Among 12 crystals of space group P-43m that contain arsenic, one was sought with an entropy at 298 K of 43.4 J/(K·mol of atoms), within 0.6 J/(K·mol of atoms). The PET-OMAD-S calculations, run in UPET 0.3.1, took one candidate at a time.

The table gives the mean atomic mass of each candidate, known in advance.

| candidate | mean atomic mass (u) |
|---|---|
| In4Sb3As | 112 |
| Al4SbAs3 | 57 |
| In3BAs4 | 82 |
| GaAl3As4 | 56 |
| Ga3BAs4 | 65 |
| In4As3P | 89 |
| AlB3As4 | 45 |
| In4AsN3 | 72 |
| Al4Sb3As | 69 |
| In4AsP3 | 78 |
| Ga4AsN3 | 49 |
| InB3As4 | 56 |

For crystals of space group P-43m that contain arsenic, earlier results suggested that a higher mean atomic mass usually meant a higher entropy at 298 K, so the search followed that lead.

First came In4As3P, and its entropy at 298 K turned out to be 37.4 J/(K·mol of atoms).

The value was too low, pointing to a higher mean atomic mass. The next candidate, In4Sb3As with 112 u, gave 43.0 J/(K·mol of atoms).

With that result, the search had found its crystal after two runs.